Among 10 films that contain zinc, an ionisation energy of 5.782 eV, within 0.080 eV, is sought. Each candidate is calculated in turn with PBEsol in VASP. The band gap of each candidate, known from earlier calculations, is listed below.

```
candidate          crystal structure    film  band gap (eV)
ZnHgTeSe(11-20)                 P3m1  10.8 Å            0.8
ZnIn2Se4(101)                  I-42m  10.2 Å            1.1
Mg2Zn2Te3S(010)                   Cm   6.4 Å            1.9
LiZnN(110)              half-Heusler   5.2 Å            0.7
Zn4SeS3(010)                      Cm   7.7 Å            2.5
SrZn2Sb2(11-20)                P-3m1   6.7 Å            0.4
ZnCd3Se2S2(11-20)                R3m   8.2 Å            1.6
ZnS(11-20)                  wurtzite   7.6 Å            2.7
Zn5Te3Se2(11-20)                 R3m   6.3 Å            1.6
ZnBeCdSe3(11-20)                P3m1   7.9 Å            2.0
```

Earlier results for films that contain zinc show that a larger band gap mostly goes with a higher ionisation energy. This guides the choice of candidates.

First candidate: Zn5Te3Se2(11-20). Its ionisation energy comes out as 5.361 eV. The value lies below the target, so ZnBeCdSe3(11-20) is chosen for its larger band gap, 2.0 eV. It yields 5.804 eV. This is within the tolerance, and the search stops at this crystal after two runs.